Finding a suitable band gap among crystals that contain germanium

The aim is to find, among 11 crystals that contain germanium, a crystal whose band gap is 1.4 eV to within 0.2 eV. Candidates were calculated one after another using WC in GPAW. All calculations start from structures relaxed with PBEsol. The mean atomic mass is available for all candidates and is tabulated here.

```
candidate,structure,mean atomic mass (u)
Y2SiGeO7,Cm,35.50
SiGe5Sn2Pb2,C2,104.31
Fe6Si3GeSn2,P-6m2,60.78
TaSi5Ge3C3,Pm,47.94
Ge2OF2,P4_2/nmc,39.85
Si5Ge,Imm2,35.51
Ge3Pb,P-4m2,106.27
Zn2GeSnO6,R3,41.81
Y2HfGeO7,Cm,49.18
Li4GeO4,Cmcm,18.27
Ir4SiGe,P-6m2,144.93
```

Earlier results for crystals that contain germanium show that those with a higher mean atomic mass mostly have a smaller band gap. This tendency guides the choice of the next candidate.

The value obtained for TaSi5Ge3C3, the starting candidate, is 0.0 eV. As the result falls short of the target, the search moves to a lower mean atomic mass. The next candidate, Li4GeO4 (18.27 u), yields 4.2 eV. Linear estimate from the last two results: a mean atomic mass of about 38.05 u. The closest remaining candidate is Ge2OF2, at 39.85 u. It gives 2.7 eV. As the result exceeds the target, the search moves to a higher mean atomic mass. The next candidate, Zn2GeSnO6 (41.81 u), yields 1.4 eV. Since the value is within the tolerance, this crystal is identified as the one sought, and no further candidates need to be examined.